Let me now determine at which share of As replaced by P the distance to the site's neighbours of VCrAs2 (Pmc2_1) equals 2.639 Å to within 0.004 Å. I calculate it with MACE-MPA-0, running MACE 0.3.16. I can only run the calculation at 0, 6.25, 12.5 and 25 %, so I will restrict the search to these settings.

The first run, at 25 %, gives 2.549 Å. My first run used a setting at one end of the range, and the value came out too low. That leaves settings on one side only, so I try 12.5 % next, which gives 2.567 Å. Right direction, too small a step. Moving on to 6.25 %, I find 2.575 Å. I have not gone far enough yet, although the direction is right. At 0 % I get 2.639 Å. The result lies within the tolerance of the target, so I am done after four runs.